# Worked example: which of the films that contain tin has the wanted ionisation energy

We are given 12 films that contain tin. We look for one whose ionisation energy equals 4.2 eV to within 0.1 eV. Each candidate is calculated separately with PBE in VASP.

Earlier calculations provide one number per candidate, the band gap. The table shows them.

```
candidate        crystal structure                    film  band gap (eV)
SnSeS(110)                    Imma                  10.8 Å          0.556
Ge3Sn2(100)                   C2/m        12.5 Å, H-capped          0.207
SnPbTe2(110)                P4/mmm                  19.4 Å          0.661
GeSn(110)              zinc blende         6.6 Å, H-capped          0.844
Sn2Sb2Se5(010)                  Cm                   8.9 Å          0.204
Na2ZnSnSb2(100)                  –  9 Å, Sn at the surface          0.244
CdSnO3(100)                   C2/m                  11.6 Å          0.809
SiGeSn2(110)                  C2/m         6.1 Å, H-capped          1.564
Si3Sn(10-10)                 P-3m1        14.0 Å, H-capped          0.189
Cs2SnCl6(100)                Fm-3m                  15.2 Å          2.652
CaMg2Sn2S5(100)             I4/mmm                   4.0 Å          2.151
SiSn(100)                     Pmm2        10.7 Å, H-capped          0.840
```

We can use a trend found in earlier results for films that contain tin. In these crystals, the ionisation energy is mostly higher where the band gap is larger. That guides our choice. First we take Ge3Sn2(100). Its ionisation energy is 4.5 eV. That value is too high. A smaller band gap should help, so we try Si3Sn(10-10) (0.189 eV). The result is 4.2 eV. The value matches the target within the tolerance. This crystal is the one sought, found after two runs.